The task is to find, among 13 crystals with the rock-salt structure, one whose minimum direct gap is 6.1 eV, within 0.2 eV. Candidates are calculated one after another with HSE06 in PySCF. The geometries were taken from an earlier relaxation with PBE.

Here are the candidates with their known mean atomic masses:

| candidate | mean atomic mass (u) |
|---|---|
| BaS | 84.7 |
| LiBr | 43.4 |
| RbCl | 60.5 |
| LiI | 66.9 |
| SrTe | 107.6 |
| SrS | 59.8 |
| RbF | 52.2 |
| BaSe | 108.2 |
| SrSe | 83.3 |
| SrO | 51.8 |
| PbSe | 143.1 |
| LiF | 13.0 |
| CdS | 72.2 |

For crystals with the rock-salt structure, earlier results show that the minimum direct gap is mostly smaller where the mean atomic mass is higher. We let this guide the search.

The first candidate is LiF, with a minimum direct gap of 11.0 eV. The value is above the target. A higher mean atomic mass is therefore sought, and CdS (72.2 u) is calculated next, giving 2.4 eV. Following a straight line through the last two points, we look for a mean atomic mass near 46.7 u. That leads to LiBr (43.4 u), with a result of 6.0 eV. This is the crystal we were looking for, so the search ends here.